Which of 12 crystals of space group P4/mmm has a mean nearest-neighbour distance of 2.2967 Å? A deviation of up to 0.0300 Å is accepted. The mean nearest-neighbour distance is computed with SevenNet-0 in SevenNet 0.13.0, for one crystal after another. The search uses the known mean atomic mass of each candidate, given below.

| candidate | mean atomic mass (u) |
|---|---|
| Cs2YTa2O8 | 65.0 |
| IrRu | 146.6 |
| CdSnSeS | 85.5 |
| Mn2FePt9 | 160.1 |
| NbVZn6 | 67.0 |
| K2TiWO6 | 40.6 |
| SrEuSe2 | 99.4 |
| La2TiInO6 | 53.7 |
| LaTiAl2O6 | 33.7 |
| Ni2Cu2N | 51.7 |
| Mn6InSnC2 | 58.7 |
| KLaZr2O6 | 45.6 |

Among crystals of space group P4/mmm, a higher mean atomic mass mostly goes with a larger mean nearest-neighbour distance. The search uses this to choose the next candidate.

CdSnSeS is calculated first. It gives 2.8631 Å. The target is lower than this result. The next choice is LaTiAl2O6, whose mean atomic mass is lower, at 33.7 u. It gives 1.9866 Å. The linear estimate through the last two points is a mean atomic mass of about 52.0 u. No remaining candidate matches it exactly. Ni2Cu2N is nearest, at 51.7 u, and gives 2.0194 Å. The target is higher than this result. The next choice is NbVZn6, whose mean atomic mass is higher, at 67.0 u. It gives 2.7243 Å. A straight line through the last two results puts the target at a mean atomic mass of about 57.7 u. Among the remaining candidates, Mn6InSnC2 comes nearest, at 58.7 u. It gives 2.1195 Å. From the two latest results, a linear estimate puts the target at a mean atomic mass of 61.1 u. The next candidate is Cs2YTa2O8, whose mean atomic mass is 65.0 u. The calculation gives 2.3003 Å. This crystal is the one that was looked for. The search ends here.